Goal: find the strain along [110] under uniaxial stress at which the mean nearest-neighbour distance of TiNbPb2O6 (P4/mmm) equals 2.1204 Å to within 0.0005 Å. Method: PBEsol calculations in Quantum ESPRESSO 7.5. Runs can be done at -4.5, -3, -1.5 and 0 %, and at no other setting.

At 0 %, the first run gives 2.1303 Å.

At this point the result is too high. It is known that stretching a crystal usually moves its atoms apart. Applying this, the next setting is -1.5 %, and the run gives 2.1282 Å.

Continuing in the same direction, we run at -4.5 %. The result is 2.1201 Å.

The value is close enough to the target of 2.1204 Å, so no further run is needed.